The question here is at which pressure the density of states near the Fermi level of Pd (fcc) comes to 2.083 states/eV per atom, to within 0.004 states/eV per atom. Calculations with PBEsol in the unnamed code are used to find it. For this question, results are available only for 0, 2, 4, 6 and 8 GPa.

At 0 GPa, the first calculation yields 2.138 states/eV per atom. Too high at the first, end-of-range setting. That leaves settings on one side only. The next, 4 GPa, gives 2.091 states/eV per atom. Since the last step went the right way without going far enough, we take 6 GPa, further along. It yields 2.070 states/eV per atom. Since the neighbouring settings 4 GPa and 6 GPa give results on either side of the target of 2.083 states/eV per atom, and both fall outside the tolerance, the search cannot succeed with the settings available. The nearer result belongs to 4 GPa, at 2.091 states/eV per atom. Linear interpolation between the two suggests a setting of about 4.8 GPa.